The aim of this search is to identify, among 13 crystals that contain nickel, one whose density equals 7.365 g/cm³ to within 0.300 g/cm³. Each candidate was calculated individually with GPAW at the PBE level. The mean atomic mass of each candidate is already known and is listed below.

<table>
<tr><th>candidate</th><th>mean atomic mass (u)</th></tr>
<tr><td>AlNi4Si (P-6m2)</td><td>48.3</td></tr>
<tr><td>Fe2NiPdB2 (Fmm2)</td><td>49.7</td></tr>
<tr><td>GaNi3Hg2 (P4/mmm)</td><td>107.8</td></tr>
<tr><td>Ni3IrSi4 (Pm)</td><td>60.1</td></tr>
<tr><td>FeNi (P4mm)</td><td>57.3</td></tr>
<tr><td>AlNiAg (R3m)</td><td>64.5</td></tr>
<tr><td>NiAuSn2 (P-3m1)</td><td>123.3</td></tr>
<tr><td>CoNiMo (I4mm)</td><td>71.2</td></tr>
<tr><td>Al2NiAgSn2 (P-6m2)</td><td>76.3</td></tr>
<tr><td>Ti2CoNiO6 (R3)</td><td>30.9</td></tr>
<tr><td>NiF2 (P4_2/mnm)</td><td>32.2</td></tr>
<tr><td>MnNi2Sn (Heusler)</td><td>72.8</td></tr>
<tr><td>NiCu2Pt (F-43m)</td><td>95.2</td></tr>
</table>

Among crystals that contain nickel, a higher mean atomic mass has in earlier results mostly gone with a higher density. The selection of candidates was guided accordingly.

The first calculation, for CoNiMo, yields a density of 9.536 g/cm³.

Since the result is too high, a candidate with a lower mean atomic mass was selected, namely Fe2NiPdB2 (49.7 u), which gives 8.379 g/cm³.

A linear estimate from the two most recent results places the target near a mean atomic mass of 30.9 u. The nearest remaining candidate is Ti2CoNiO6, with 30.9 u, which yields 4.967 g/cm³.

A straight line through the last two results puts the target at a mean atomic mass of about 44.1 u. Of the remaining candidates, AlNi4Si comes closest (48.3 u), and it gives 7.066 g/cm³.

Its value matches the target of 7.365 g/cm³ within the tolerance, so this is the crystal being looked for.